Which of 9 crystals that contain aluminium reaches an elastic constant C33 of 83.84 GPa, within 10.00 GPa? We answer by computing candidates in turn with SevenNet-l3i5 in SevenNet.

For each candidate, the volume per atom is known from previous calculations. These values are shown below.

| candidate | volume per atom (Å³) |
|---|---|
| AlCoNiCu (I-4m2) | 11.57 |
| NbAlWC (P-6m2) | 14.20 |
| Zn3Al2O6 (R3m) | 10.90 |
| AlMoN2 (P3m1) | 11.54 |
| Ta3Nb3AlPt (R3) | 17.64 |
| Al2PN (P3m1) | 14.69 |
| Ti4AlMo2Sn (R-3m) | 16.34 |
| GaAlAs2 (P4/mmm) | 19.00 |
| LaAlSe3 (P6_3/mmc) | 28.22 |

Previous results on crystals that contain aluminium indicate that the elastic constant C33 is mostly lower where the volume per atom is larger. The search relies on this trend.

Our first candidate, AlMoN2, yields 405.79 GPa. The value lies above the target, so we move to a larger volume per atom. LaAlSe3 has 28.22 Å³ and gives 72.29 GPa. The result is too low. We therefore pick a crystal with a smaller volume per atom: GaAlAs2, at 19.00 Å³. It gives 148.90 GPa. A total of three runs did not yield the wanted crystal. The search rule, together with these results, points to a volume per atom between 19.00 Å³ and 28.22 Å³. None of the untried candidates has a volume per atom within these bounds. The result closest to the target was that of LaAlSe3, at 72.29 GPa.